Here we search for one setting. What biaxial strain in the (0001) plane brings the strain normal to the plane of Zr2InC (P6_3/mmc) to 1.5 %? We accept any result within 0.2 %. The runs use VASP with r2SCAN. Runs are possible at -3, -1.5, +1.5 and +3 %, and at no other setting.

The first run is at +3 %. It gives -1.5 %. Physics tells us that a crystal that is stretched in a plane usually gets thinner across it. The value is too low, so we step to -1.5 %. The result is 0.8 %. A linear estimate gives about -2.9 %. We pick -3 %, the closest available setting. The run gives 1.6 %. The result lies within the tolerance. The search is over after three runs.